Using GPAW 26.7.0 with PBE, we searched for the biaxial strain in the (0001) plane that brought the mean nearest-neighbour distance of Li6CS (P-6m2) to 2.160 Å, within a tolerance of 0.002 Å. Only the settings -1.5, 0, +1.5 and +3 % were available for the calculations.

The first run, at 0 %, gave 2.173 Å. Because stretching a crystal usually moves its atoms apart and the last result was too high, the search proceeded to -1.5 %. This run gave 2.160 Å. This value fell within the tolerance, so the search was concluded after two runs.